The question is at which biaxial strain in the (001) plane the density of Zr4GeSb7 (Pm) reaches 7.72 g/cm³, within 0.02 g/cm³. Calculations with PET-MAD-S 1.6 in UPET answer it. Runs are possible only at the following settings: -1.6, -0.8, 0, +0.8 and +1.6 %.

The first setting is +0.8 %. It yields 7.49 g/cm³. The current value is too low. It is known that stretching a crystal usually lowers its density. The next setting is chosen on that basis. The run uses -0.8 %. It gives 7.65 g/cm³.

The last two results define a straight line. It meets the target near -1.50 %. The next run is at -1.6 %, the nearest available setting, and gives 7.73 g/cm³. The setting -1.6 % gives 7.73 g/cm³. The target is met after three runs.

The table that follows records each run of the procedure above in its order of execution.

| strain (%) | density (g/cm³) |
|---|---|
| 0.8 | 7.49 |
| -0.8 | 7.65 |
| -1.6 | 7.73 |